The task is to find the biaxial strain in the (010) plane at which the band gap of TeSe5 (C2) reaches 0.180 eV, within 0.004 eV. We answer this with PBEsol calculations in GPAW. Calculations are available only at the following settings: 0, +0.5, +1 and +1.5 %.

A first run at 0 % yields 0.265 eV. With the first result too high and the first setting already at the edge of the range, there is only one direction left to search. Running +0.5 % next gives 0.237 eV. A straight line through the last two runs reaches the target at about +1.52 %. The nearest setting available is +1.5 %, which gives 0.180 eV. With that, the target is reached within the tolerance and the workflow stops.